How biaxial strain in the (001) plane controls the strain normal to the plane of ZrTi3NbN5 (I4mm)

At what biaxial strain in the (001) plane does the strain normal to the plane of ZrTi3NbN5 (I4mm) reach -0.697 %, within 0.200 %? Calculations with PET-OMat-S in UPET 0.3.1 answer this. We may pick from -3, -1.5, +1.5 and +3 %. No other setting can be run.

At +3 %, the first run gives -1.402 %.

We know that a crystal that is stretched in a plane usually gets thinner across it. The current value is too low. This points to +1.5 % as the next setting. The result is -0.724 %. Close enough. The target of -0.697 % is reached, and the search ends after two runs.